Picking one of the crystals that contain tin to match a minimum direct gap

The aim is to find, among 11 crystals that contain tin, one with a minimum direct gap of 0.97 eV (tolerance 0.10 eV). Each candidate is calculated in turn with optB88-vdW in VASP. The structures had been relaxed with rev-vdW-DF2 beforehand. Candidates with their known mean atomic mass:

| candidate | structure | mean atomic mass (u) |
|---|---|---|
| CdSnBr4 | C2/m | 91.79 |
| CdSnI4 | C2/m | 123.12 |
| SnSe | Pnma | 98.84 |
| HfSnSeS3 | P3m1 | 78.73 |
| Ge3SnTe2Se2 | Pm | 93.72 |
| Sn2SeS | Pmn2_1 | 87.11 |
| GeSnSe2 | Pmc2_1 | 87.32 |
| CdSnF4 | R-3m | 51.19 |
| SnPb3Te2Se2 | Pm | 144.18 |
| CdSnCl4 | C2/m | 62.15 |
| SnBiSbTe4 | R3m | 137.12 |

Earlier results for crystals that contain tin show that those with a higher mean atomic mass mostly have a smaller minimum direct gap. That guides the choice here.

First candidate: SnSe, with a minimum direct gap of 0.79 eV. The result is too low. Ge3SnTe2Se2, whose mean atomic mass is 93.72 u and so lower, gives 0.60 eV. The result for Ge3SnTe2Se2 moved away from the target, against the rule of thumb, so mean atomic mass is not the only factor. Since the value is too low, a lower mean atomic mass is needed. Sn2SeS, with 87.11 u, gives 0.91 eV. That is close enough to 0.97 eV to be within the tolerance, so this crystal is the one sought.